Finding the biaxial strain in the (001) plane at which HfTiO4 (I-4m2) reaches a target band gap

At which biaxial strain in the (001) plane the band gap of HfTiO4 (I-4m2) comes to 3.70 eV, within 0.01 eV, is settled here by calculations with HSE06 in VASP 6.6.1. The crystal structures had been relaxed beforehand with PBEsol. Only the settings -1, 0, +1 and +2 % were available for the runs.

At +2 %, the first run yields 3.62 eV. Because the opening run already used the outermost setting and came out too low, the search could move in one direction only. The next run used +1 %, with the result 3.70 eV. Here the tolerance is met, and the search stops after two runs in total.